# Setting the maximum zone-centre vibration frequency of SiO2 (rutile) by way of the share of Si replaced by Ge

At which share of Si replaced by Ge does the maximum zone-centre vibration frequency of SiO2 (rutile) reach 877.2 cm⁻¹, within 5.0 cm⁻¹? Calculations with PBEsol in VASP should answer this. The choice is limited to 0, 25, 50, 75 and 100 %. Settings in between can't be run.

At 75 %, the result is 847.5 cm⁻¹. The value is below the target. To see which way the setting acts, we try 100 % and get 817.4 cm⁻¹. A straight line through the last two runs reaches the target at about 50 %. The nearest available setting is 50 %, which gives 878.4 cm⁻¹. Close enough to the target of 877.2 cm⁻¹. The search ends after three runs.